Using Quantum ESPRESSO with PBEsol, 11 point defects in crystals that contain magnesium are screened one at a time for a maximum gap near the Fermi level of 1.098 eV, within 0.100 eV. Earlier calculations give the distance to the site's neighbours for every candidate, as listed below.

```
candidate    crystal structure                                                                defect  mean distance to neighbours (Å)
Mg2SO                   P4/mmm   Cl-doped, +0.5% biaxial strain in the (001) plane, cell of 32 atoms                           2.4566
MgCdF4                    Cmmm                      12.5% O, +1.5% biaxial strain in the (010) plane                           2.2486
MgZn2O3                   P3m1                                            La-doped, cell of 36 atoms                           2.2905
KMgF3         cubic perovskite                                            Hg-doped, cell of 35 atoms                           2.8492
Mg2ZnO3                  P-3m1  Sb-doped, +1.2% biaxial strain in the (0001) plane, cell of 24 atoms                           2.2700
MgCd3O4                  P-43m                                                               8.33% Y                           2.1414
Cs2Mg2I3Br3                 Pm                                                              11.1% Te                           2.8530
MgZnO2                  Pmn2_1                         25% Al, +2% biaxial strain in the (001) plane                           1.8218
Mg2Zn3O5                 I-4m2                                                                 20% F                           2.1317
MgZn5O6                   C222                                            Al-doped, cell of 24 atoms                           1.8051
Mg2TiO4                   Imma                                             P-doped, cell of 28 atoms                           2.4161
```

As earlier results for point defects in crystals that contain magnesium show, a larger distance to the site's neighbours usually means a larger maximum gap near the Fermi level. Candidates are chosen with this in mind.

1. Hg-doped KMgF3 was calculated first and gives 4.667 eV.
2. Next, MgZnO2 with 25% Al, picked for its smaller distance to the site's neighbours of 1.8218 Å because the last value was too high. It returns 1.463 eV.
3. Too high. Moving to a smaller distance to the site's neighbours, the next candidate is Al-doped MgZn5O6 (1.8051 Å), which gives 1.050 eV.

That matches the target of 1.098 eV, and the search ends after three runs.